## Ni2CuSn (F-43m): Fermi velocity controlled by pressure

We sought the pressure at which the Fermi velocity of Ni2CuSn (F-43m) reaches 6.22 ×10⁵ m/s within 0.02 ×10⁵ m/s, using PBE calculations in GPAW. Calculations are available only at the following settings: 0, 2, 4, 6 and 8 GPa.

The search started at 0 GPa with a result of 5.98 ×10⁵ m/s. A value below the target at the limiting setting restricted the search to the settings on the opposite side. Accordingly, 2 GPa was chosen for the second run, and it gave 6.07 ×10⁵ m/s.

The straight line through the last two points meets the target at roughly 5.3 GPa. We therefore ran 6 GPa, the nearest available setting, and obtained 6.23 ×10⁵ m/s. This lies within the tolerance of the target value, and the search therefore stops here.